Finding the biaxial strain in the (0001) plane that gives GaIn4As2P3 (R3m) a set density

The task: find the biaxial strain in the (0001) plane that gives GaIn4As2P3 (R3m) a density of 4.76 g/cm³, within 0.02 g/cm³. We calculate with PBE+D3 in SIESTA 5.4.2. Our data set gives results at -2.4, -1.2, 0, +1.2 and +2.4 % only.

We begin with 0 %. This gives 4.84 g/cm³.

Our current result is too high. Because stretching a crystal usually lowers its density, we choose +1.2 % next. That run gives 4.76 g/cm³. This is close enough. We end the search here.